The task is to locate the pressure at which Ti3Al (P6_3/mmc) reaches an elastic constant C12 of 110.9 GPa, with a tolerance of 2.0 GPa. Calculations were done with PET-OMAD-S in UPET. Only the following settings can be checked: 0, 1.5, 3 and 4.5 GPa.

At 0 GPa, the starting point, the result is 762.5 GPa.

Too high at the extreme setting means every candidate left lies on one side of it. The next run uses 3 GPa and returns 110.6 GPa. That is within tolerance of the target, so the search stops here.